This memo records a search for the pressure at which Ba2ZrTiO6 (Pmm2) has a lattice parameter a of 4.0786 Å, within 0.0020 Å, using PET-OMat-S+D3(BJ) in UPET 0.3.1. Calculations can be carried out for 0, 2, 4 and 6 GPa only, and at no other setting.

The first run, at 0 GPa, gives 4.1246 Å. Pressure usually shortens the lattice parameters. With the value too high, this points to 4 GPa as the next setting. Result: 4.0927 Å.

From a straight line through the two latest results, the target falls at roughly 5.8 GPa. The closest available setting is 6 GPa. It yields 4.0779 Å. This satisfies the tolerance, so no further runs are needed. Total: three runs.

The following table records each run described above, in the order performed.

```
pressure (GPa)   a (Å)
0               4.1246
4               4.0927
6               4.0779
```